Question: at which biaxial strain in the (010) plane does the density of Ca2SnSb (Amm2) reach 4.38 g/cm³, within 0.01 g/cm³? Answered by calculations with MACE-MPA-0 in MACE 0.3.16. Runs can be set up at 0, +0.8, +1.6 and +2.4 %. Intermediate settings are not possible.

At 0 % the first run gives 4.43 g/cm³. The value is too high. Stretching a crystal usually lowers its density, so the search moves to +0.8 %, which gives 4.38 g/cm³. The target was 4.38 g/cm³, and this result is within tolerance. Done.